Using PBEsol in the unnamed code, I searched for the pressure that gives ScP (rock salt) an electron mean free path at 300 K of 36.5 nm, within 0.3 nm. Only the settings 0, 4, 8 and 16 GPa can be calculated here.

The run at 8 GPa comes first and gives 34.5 nm. This is below the target, and one run does not show which way to move. A second run at 4 GPa gives 32.8 nm. From a straight line through the last two points, the target should lie at about 12.7 GPa. The closest setting I can use is 16 GPa, and it gives 36.6 nm. With this, the search is done. The result is within the tolerance, and it took three runs.